I tried to determine the biaxial strain in the (001) plane at which ZnCu2O4 (I4_1/a) reaches a strain normal to the plane of -1.72 %, allowing a deviation of 0.30 %. All runs were done with PBEsol in VASP. Only -2.4, -1.2, +1.2 and +2.4 % could be used as settings in my runs.

My first run, at -2.4 %, gave 1.87 %. Because a crystal that is stretched in a plane usually gets thinner across it, and my value was too high, I tried -1.2 % next and obtained 0.95 %.

Using the last two runs for a linear estimate, I expected the target at roughly +2.3 %. At +2.4 %, the closest setting I had, the result was -2.43 %. A linear estimate from the last two runs put the target at about +1.6 %. I could not use that value exactly, so I ran +1.2 % instead and obtained -1.07 %. So the search ended here. The settings +1.2 % and +2.4 % are next to each other, and their results bracket -1.72 % without either being close enough. I report +1.2 % as the closest, with -1.07 %. Drawing a straight line between the two results, I estimate that the target would be reached at about +1.8 %.